Goal: find the biaxial strain in the (001) plane at which the density of HfTi2NbO8 (Pmmm) equals 6.206 g/cm³ to within 0.020 g/cm³. Method: MACE-MPA-0 calculations in MACE. Only the following settings can be used in a run: -3.6, -2.4, -1.2 and 0 %.

The first setting tried is 0 %, which gives 5.869 g/cm³. At this point the result is too low. It is known that stretching a crystal usually lowers its density. Applying this, the next setting is -2.4 %, and the run gives 6.079 g/cm³.

A straight line through the last two runs reaches the target at about -3.9 %. The nearest available setting is -3.6 %, and it gives 6.192 g/cm³. No further runs are needed, because this value is within the tolerance. In total, the search took three runs.

All runs from this section are collected in the following table, in the order they were carried out.

| strain (%) | density (g/cm³) |
|---|---|
| 0 | 5.869 |
| -2.4 | 6.079 |
| -3.6 | 6.192 |